# Screening crystals of space group P4/mmm for a wanted Debye temperature

Target: a Debye temperature of 519.49 K, within 10.00 K, for one of 11 crystals of space group P4/mmm. Calculations are done one at a time with PBE in Quantum ESPRESSO. Already available for all candidates is the mean atomic mass:

| candidate | mean atomic mass (u) |
|---|---|
| YSc2GaN4 | 38.1 |
| ScH2F | 16.5 |
| BaSrTeO | 92.1 |
| Li2PbAsN | 62.0 |
| RbLiH2 | 23.6 |
| ZrTiPb2O6 | 64.9 |
| InBiN2 | 88.0 |
| Al2NiRh | 53.9 |
| NaLaPI | 79.9 |
| TaRuC2 | 76.5 |
| LiInS | 51.3 |

Guide for the choice: in earlier results for crystals of space group P4/mmm, a higher mean atomic mass mostly comes with a lower Debye temperature.

1. The first calculation, for Li2PbAsN, gives 281.51 K.
2. To bring the value up, RbLiH2 is chosen (mean atomic mass 23.6 u, lower). Result: 298.82 K.
3. The result lies below the target. The next candidate therefore has a lower mean atomic mass: ScH2F, at 16.5 u, which gives 519.30 K.

It meets the target of 519.49 K. This is the crystal sought.